# NbFeSn2O6 (P4/mmm): the pressure that gives the wanted density

The pressure at which the density of NbFeSn2O6 (P4/mmm) reaches 6.87 g/cm³, within 0.01 g/cm³, is sought by calculations with PBEsol in VASP 6.6.1. No settings other than 0, 1.5, 3 and 6 GPa were considered in the runs.

The search is started at 0 GPa, which gives 6.65 g/cm³. The result is too low, and pressure raises the density. The next setting is therefore 3 GPa, for which 6.77 g/cm³ is obtained. A linear estimate from the last two runs places the target at about 5.5 GPa, so the nearest available setting, 6 GPa, is used. It gives 6.87 g/cm³. The target of 6.87 g/cm³ is met within the tolerance, and the search is stopped.